I wanted to find which of 14 crystals that contain tellurium has a band gap of 2.86 eV, within 0.10 eV, calculating the band gap for one candidate at a time with MS2 in GPAW. All structures used here had first been relaxed with PBEsol. Known mean atomic mass of the candidates:

| candidate | mean atomic mass (u) |
|---|---|
| Al2CdTe2Se2 (Ama2) | 83 |
| TiTe (NiAs type) | 88 |
| Ge2SnTe3 (Immm) | 108 |
| NiTe2 (CdI2 type) | 105 |
| CdTe (rock salt) | 120 |
| LaSbTe (P4/nmm) | 129 |
| Mg3TeS2 (P31m) | 44 |
| Zn4Te3S (Cm) | 85 |
| Li3TaTe2Se2 (Cmm2) | 77 |
| MgTe (zinc blende) | 76 |
| Ge3TeSeS (P3m1) | 76 |
| Na2Cd3Te4 (P-43m) | 99 |
| Cd10TeSe8S (Cm) | 96 |
| NaCuHgTe2 (P-4m2) | 108 |

For crystals that contain tellurium, earlier results show that a higher mean atomic mass mostly goes with a smaller band gap, and I choose the next candidate on that basis.

I began with Zn4Te3S, whose band gap I calculated as 0.92 eV.

To bring the value up, I picked Mg3TeS2, with a lower mean atomic mass (44 u), and got 2.91 eV.

This crystal is the one I was looking for.